At which pressure does the lattice parameter c of LaScAl2O6 (P4/mmm) reach 7.460 Å, within 0.010 Å? We answer this with PBE calculations in VASP. Calculations exist for 0, 5, 10 and 20 GPa and for no other settings.

The first run, at 10 GPa, gives 7.336 Å. Because pressure usually shortens the lattice parameters, a result that is too low calls for a move toward 5 GPa. That run gives 7.392 Å. From the last two runs, a straight line hits the target at roughly -1.1 GPa. At 0 GPa, the closest setting, the result is 7.454 Å. That matches 7.460 Å within the tolerance, and the search is done.